### RhRu5 (Pmm2): finding the biaxial strain in the (001) plane that gives the wanted density of states near the Fermi level

This report tracks a search: we vary the biaxial strain in the (001) plane for RhRu5 (Pmm2) until its density of states near the Fermi level reaches 0.964 states/eV per atom within 0.007 states/eV per atom, calculating with PBE in the unnamed code. We restrict the search to -1, 0, +1 and +2 %, since the setup allows runs at these settings only.

At 0 %, the first calculation yields 0.920 states/eV per atom. Too low so far. To learn which way to go, we add a run at -1 %, which gives 0.894 states/eV per atom. A linear estimate from the last two runs puts the target near +1.7 %. We run the nearest available setting, +2 %, and get 0.982 states/eV per atom. By a linear estimate, the target lies at about +1.4 %. The run at +1 %, the nearest available setting, gives 0.949 states/eV per atom. The target of 0.964 states/eV per atom lies between the results for +1 % and +2 %, two neighbouring settings, but neither result falls within the tolerance. The closest is +1 %, with 0.949 states/eV per atom. A straight line between the two results reaches the target at about +1.5 %.